**FeCo (CsCl type): setting the transverse strain by strain along [111] under uniaxial stress**

Search log for FeCo (CsCl type): which strain along [111] under uniaxial stress gives a transverse strain of −0.30 %, with a tolerance of 0.04 %? Each point is a PBEsol calculation in GPAW. Available settings for the runs: -2, -1, +1 and +2 %, and no others.

Starting point −1 % yields 0.22 %. Result too high at this point. It is known that a crystal that is stretched in one direction usually shrinks across it. Following that, +1 % was tried and gave −0.22 %. Right direction, too short a step. Moving on to +2 % gives −0.44 %. Closing this search with no hit. Best result is −0.22 % from +1 %. The target, −0.30 %, falls between the results for the adjacent settings +1 % and +2 %, and a straight line between them would reach it near +1.4 %.